**Pressure as a means to set the density of ZrHf2SiSe8 (Amm2)**

The question is at which pressure the density of ZrHf2SiSe8 (Amm2) reaches 6.31 g/cm³, within 0.01 g/cm³. Calculations with PBE+D3(BJ) in VASP answer it. Values can be obtained at 0, 0.5, 1 and 1.5 GPa, but not in between.

The first run, at 0 GPa, gives 6.20 g/cm³. The next run uses 1 GPa and gives 6.40 g/cm³. This choice follows from the last result, which was too low, and from the fact that pressure raises the density. A straight line through the last two runs reaches the target at about 0.55 GPa. The nearest setting available is 0.5 GPa. It gives 6.31 g/cm³. With this, the target is reached. Three runs were needed in total.

The following table gives every run in this section, in the order in which it was carried out.

```
pressure (GPa),density (g/cm³)
0,6.20
1,6.40
0.5,6.31
```